The question here concerns MgZn4S5 (R3m): what biaxial strain in the (0001) plane brings its volume per atom to 20.239 Å³, give or take 0.060 Å³? Calculations with PET-OMAD-S, carried out in UPET, provide the answer. For this question we are restricted to runs at -1.5, 0, +1.5 and +3 %.

At 0 %, the initial run gives a value of 19.856 Å³.

The result up to this point is too low. It is known that stretching a crystal usually gives it more volume, so the setting has to be shifted accordingly, and with +1.5 % the calculation gives 20.264 Å³. After two runs, the setting +1.5 % gives 20.264 Å³, which satisfies the target of 20.239 Å³.